For NbWCN (P3m1), the question is which biaxial strain in the (0001) plane gives a volume per atom of 11.123 Å³, with a tolerance of 0.030 Å³. The runs use PBE in VASP 6.6.1. Calculations are available only at -1.2, 0, +1.2 and +2.4 %.

A first run at 0 % yields 10.912 Å³. So far the value is too low. It is known that stretching a crystal usually gives it more volume, and this points to +2.4 % as the next setting. The calculation there gives 11.327 Å³. A straight line through the last two runs reaches the target at about +1.2 %. The nearest available setting is +1.2 %, which gives 11.117 Å³. That is close enough to the target of 11.123 Å³, and the search stops here.